**The pressure at which LaTiO3 (P-3m1) attains a given lattice parameter a**

Which pressure brings the lattice parameter a of LaTiO3 (P-3m1) to 3.64 Å, within 0.01 Å, was established by successive SevenNet-0 calculations with SevenNet. Calculations are available only at 0, 2.5, 5 and 10 GPa, so the search is confined to these settings.

The search begins at 5 GPa, where the value is 3.62 Å. It is known that pressure usually shortens the lattice parameters. As the result so far was too low, the search continued with 0 GPa, yielding 3.66 Å. According to a linear estimate from the last two runs, the target lies near 2.5 GPa. At 2.5 GPa, the nearest setting available, the calculation yields 3.64 Å. This lies within the tolerance, and the search ended there.